This search looks among 9 crystals that contain tellurium for one whose minimum direct gap is 0.438 eV within 0.060 eV, calculating candidates one by one with LAK in VASP 6.6.1. The crystal structures used here had been relaxed beforehand with a different method, r2SCAN.

The following table collects the mean atomic mass, which is known in advance for all candidates.

| candidate | mean atomic mass (u) |
|---|---|
| HgCdTe2 (P3m1) | 142 |
| Mg2Cd2Te3Se (Cm) | 92 |
| ScGe4Bi3Te10 (Pm) | 124 |
| Pb6Te5Se (P-3m1) | 163 |
| Zn8Te7Se (Pmm2) | 93 |
| LaAsTe (Pnma) | 114 |
| GaIn3Te2Se2 (F222) | 103 |
| Mg2Cd3Te5 (R3m) | 102 |
| NaAuTe4 (P2/c) | 122 |

Previous results for crystals that contain tellurium suggest that their minimum direct gap mostly falls as the mean atomic mass rises, being smaller where the mean atomic mass is higher. This relation guided which candidates were tried. For the first candidate, LaAsTe, the calculation gives 0.343 eV. Since the result lies below the target, we turn to a crystal with a lower mean atomic mass, namely GaIn3Te2Se2 (103 u), which yields 0.412 eV. This crystal therefore meets the target of 0.438 eV, which completes the search after two runs.